Target: a volume per atom of 8.26 Å³ for AlCoO3 (R-3), within 0.01 Å³. The pressure is varied in AM05 runs with SIESTA. Calculations can be done at 0, 3, 6 and 9 GPa and at no other settings.

At 0 GPa, the first run gives 8.54 Å³. The current result is too high. This points to 6 GPa, because pressure lowers the volume per atom, and the run at 6 GPa gives 8.35 Å³. A straight line through the last two runs reaches the target at about 8.8 GPa. The nearest available setting, 9 GPa, gives 8.26 Å³. The result is within tolerance, which ends the search after three runs.